For NaTaO3 (Pnma), I want to know at which strain along [001] under uniaxial stress the minimum direct gap equals 2.629 eV to within 0.002 eV. I run VASP with PBE at a series of settings to find out. My runs are restricted to -2, -1, 0, +1 and +2 %.

My first calculation was at -2 %. The result is 2.636 eV. Since the first value, taken at one end of the available settings, was too high, the remaining candidates all lie on a single side. Next comes 0 %, and it gives 2.619 eV. Drawing a straight line through the last two results, I estimate the target at roughly -1.2 %. I ran the closest available setting, -1 %, and got 2.630 eV. That is close enough to the target of 2.629 eV, and the search ends here.